We sought to identify which of 12 bismuth-doped crystals has a change in volume per atom of 0.8 %, to within 0.1 %, by calculating the change in volume per atom of one candidate at a time with PBEsol in VASP 6.6.1.

Prior calculations have established the distance to the site's neighbours of all the candidates, and we summarise them as follows.

```
candidate,crystal structure,defect,mean distance to neighbours (Å)
CdTe,wurtzite,"Bi-doped, cell of 36 atoms",2.824
MgTe,Imm2,"Bi-doped, +0.5% biaxial strain in the (110) plane, cell of 32 atoms",2.851
Pb2TeS,R-3m,"Bi-doped, cell of 28 atoms",3.188
Cd5TeSe4,Imm2,"Bi-doped, cell of 30 atoms",2.893
RuTeSe,Pmn2_1,"Bi-doped, cell of 24 atoms",2.697
PdIrGe,P4/nmm,"Bi-doped, cell of 24 atoms",2.671
Li4Mg2SiSn,Cmm2,"Bi-doped, cell of 32 atoms",3.115
GeSb2Te2Se2,R-3m,"Bi-doped, cell of 28 atoms",3.027
La4Sb3,I-43d,"Bi-doped, cell of 28 atoms",3.357
NiSi2,fluorite,"Bi-doped, cell of 24 atoms",2.518
Ge2TeS,Pm,"Bi-doped, −1% biaxial strain in the (001) plane, cell of 32 atoms",2.906
Si3Ge3Sn2,P3m1,"Bi-doped, cell of 32 atoms",2.684
```

Earlier data for bismuth-doped crystals suggest that the distance to the site's neighbours and the change in volume per atom vary in opposite directions: where the distance to the site's neighbours is larger, the change in volume per atom is mostly smaller. The choice of candidates followed this pattern. Bi-doped PdIrGe was calculated first, with a change in volume per atom of 2.9 %. The result lies above the target. The next candidate, Bi-doped GeSb2Te2Se2, has a larger distance to the site's neighbours (3.027 Å) and gave 1.4 %. Joining the last two results by a straight line gives a distance to the site's neighbours of approximately 3.169 Å for the target. The candidate nearest to this, Bi-doped Pb2TeS (3.188 Å), returned -0.1 %. A straight line through the last two results places the target at a distance to the site's neighbours of about 3.091 Å. Of the remaining candidates, Bi-doped Li4Mg2SiSn (3.115 Å) comes closest, and it gave 1.3 %. The search was therefore concluded without a match. The results, taken together with the guiding rule, place the distance to the site's neighbours of the sought crystal between 3.115 Å and 3.188 Å, whereas no remaining candidate lies in that interval. Of the crystals examined, Bi-doped Li4Mg2SiSn came nearest, with 1.3 %.